For ZrHf2O6 (P-3m1), the task is to find the pressure at which the minimum direct gap equals 4.254 eV to within 0.009 eV. The runs below are r2SCAN calculations done in VASP. Keep in mind that the settings are fixed in advance. Only 0, 5, 10 and 15 GPa can be used.

At 0 GPa, the first run gives a value of 4.195 eV. The first run was made at an extreme setting, and the result was below the target. This leaves settings on one side only. We therefore try 10 GPa next and obtain 4.319 eV. Following a straight line through the last two points, the target should lie near 4.8 GPa. So the next run is at 5 GPa, the closest setting, and gives 4.259 eV. Since this is close enough to 4.254 eV, the search is complete.